The question addressed here is at which pressure the volume per atom of SiO2 (P3_121) reaches 10.40 Å³, within 0.10 Å³, and calculations with UPET 0.3.1 at the PET-MAD-S 1.6 level are used to answer it. Only the settings 0, 3, 6, 9 and 12 GPa are accessible to the calculations, which restricts the comparison to these points.

Starting at 0 GPa, one obtains 12.65 Å³. The result so far was too high, and since pressure lowers the volume per atom, the next run used 6 GPa, which gave 11.21 Å³. Drawing a straight line through the last two points suggests roughly 9.4 GPa, so the run is made at the nearest setting, 9 GPa, which yields 10.76 Å³. A straight line through the last two runs reaches the target at about 11.4 GPa, and the nearest available setting, 12 GPa, gives 10.39 Å³. Since this meets the target of 10.40 Å³ within the tolerance, the search ended here, having required four runs in all.

Each of the calculations discussed above is listed in the table that follows, in the order in which it was run.

| pressure (GPa) | volume per atom (Å³) |
|---|---|
| 0 | 12.65 |
| 6 | 11.21 |
| 9 | 10.76 |
| 12 | 10.39 |